Among 10 crystals that contain silicon, we search for one with a maximum zone-centre phonon frequency without LO shift of 436.38 cm⁻¹, within 30.00 cm⁻¹. Candidates are calculated one at a time with PBE in VASP 6.6.1.

Earlier calculations provide the mean nearest-neighbour distances below for the candidates.

```
candidate     structure  mean nearest-neighbour distance (Å)
SrSi2         CdI2 type                               2.6806
Si4Ge5Sn          I-4m2                               2.4570
MnAgSi     half-Heusler                               2.6015
ZrSiS            P4/nmm                               2.6159
SiSn               Fmmm                               2.5429
TiSi               Cmmm                               2.6408
HfSiO4         I4_1/amd                               1.7203
MgHfSi2O7            C2                               1.7168
NbSiC2           P6_3mc                               1.9664
NiIrSi2          Pmc2_1                               2.3454
```

Earlier results for crystals that contain silicon show that those with a larger mean nearest-neighbour distance mostly have a lower maximum zone-centre phonon frequency without LO shift, which guides the choice.

The first candidate is MgHfSi2O7, with a maximum zone-centre phonon frequency without LO shift of 1116.01 cm⁻¹. This is too high, so a crystal with a larger mean nearest-neighbour distance is next: MnAgSi, at 2.6015 Å. It gives 232.77 cm⁻¹. A linear estimate from the last two results gives a mean nearest-neighbour distance of about 2.3976 Å. The closest remaining candidate, NiIrSi2 at 2.3454 Å, yields 424.10 cm⁻¹. This lies within tolerance, so this crystal is the one sought.